Search over share of As replaced by Bi for a chosen shear modulus of NiAsP (Pca2_1)

For NiAsP (Pca2_1), the share of As replaced by Bi is sought at which the shear modulus comes to 46 GPa (within 1 GPa). Calculations with PET-OMat-S in UPET 0.3.1 were used for this. The available settings are limited to 25, 50, 75 and 100 %.

The first run, at 75 %, gives 37 GPa. As the result is too low and the direction is not yet clear from one point, 50 % was tried as well. This gives 46 GPa. The target of 46 GPa is thus met within tolerance, and the search stops here.